**The minimum direct gap of SiGe (Ama2) as a function of the thickness of a hydrogen-capped film with (010) faces**

The question is this. At which thickness of a hydrogen-capped film with (010) faces does the minimum direct gap of SiGe (Ama2) reach 1.875 eV, within 0.060 eV? Calculations with PBE0@PBE in GPAW will answer it. Before these calculations, all structures were relaxed with PBEsol. Calculations are available only at the following settings: 5.5, 11.1, 16.6 and 22.2 Å.

At 16.6 Å, the starting point, the value is 2.048 eV. This is too high. One run does not show which way to go. A second run is therefore made at 22.2 Å. It gives 1.894 eV. This lies within the tolerance of the target, so the search ends.